Calculations with PET-MAD-S 1.6 in UPET were used to find the biaxial strain in the (0001) plane at which NbMoN2 (P-3m1) attains an in-plane stress of 16.76 GPa, within 2.00 GPa. The settings available for the runs are limited to -3, -1.5, +1.5 and +3 %.

Initially, a value of -17.19 GPa was obtained at -3 %. The result up to this point was too low. This, together with the fact that more stretching needs more tensile stress, led to -1.5 % being calculated next, and -8.80 GPa was obtained. By a linear estimate, the target is reached at about +3.1 %. The run at the nearest setting, +3 %, yielded 15.83 GPa. As this falls within the tolerance, no further settings were examined.